The task is to find the pressure at which the lattice parameter a of LaInN2 (P4/mmm) reaches 3.449 Å, within 0.005 Å. PBEsol+D3 calculations in GPAW 26.7.0 provide the answer. The available runs cover 0, 3, 6 and 12 GPa and no settings in between.

At 0 GPa, the first run yields 3.550 Å.

The current result is too high, and pressure usually shortens the lattice parameters. The search therefore tries 3 GPa next and obtains 3.520 Å.

A straight line through the last two runs reaches the target at about 10.1 GPa. The nearest available setting is 12 GPa, which gives 3.451 Å.

This lies within the tolerance around the target of 3.449 Å, so the search stops after three runs.